Among 10 crystals of space group R3m, we look for one with a Debye temperature of 164 K, to within 10 K. Each candidate is calculated in turn with PBEsol, using the unnamed code.

Before choosing, we list the mean nearest-neighbour distance of each candidate, which earlier calculations have already provided.

```
candidate    mean nearest-neighbour distance (Å)
Ti2SiN                                    2.2072
AlGa4P5                                   2.3564
AlIn4As2P3                                2.5106
Al2GaIn2As5                               2.4858
AlIn3N4                                   2.0507
TaGeC2                                    2.0202
Hg5TeSeS3                                 2.5892
PtSn3SeS7                                 2.4730
ZnGaIn3CdO8                               2.0615
Cd2PCl                                    2.5215
```

Earlier results for crystals of space group R3m show that those with a larger mean nearest-neighbour distance mostly have a lower Debye temperature, and this guides the choice.

The search begins with TaGeC2, whose Debye temperature turns out to be 438 K. Since the value is too high, we pick a candidate with a larger mean nearest-neighbour distance. That is AlGa4P5, at 2.3564 Å, which yields 447 K. The result for AlGa4P5 went against the rule of thumb, away from the target. This shows the mean nearest-neighbour distance is not the whole story, and the search continues. Since the value is too high, we pick a candidate with a larger mean nearest-neighbour distance. That is Hg5TeSeS3, at 2.5892 Å, which yields 149 K. If we draw a straight line through the last two results, the target falls at a mean nearest-neighbour distance of roughly 2.5775 Å. The closest candidate left is Cd2PCl, at 2.5215 Å, which yields 161 K. That matches the target of 164 K, so this crystal is the one sought.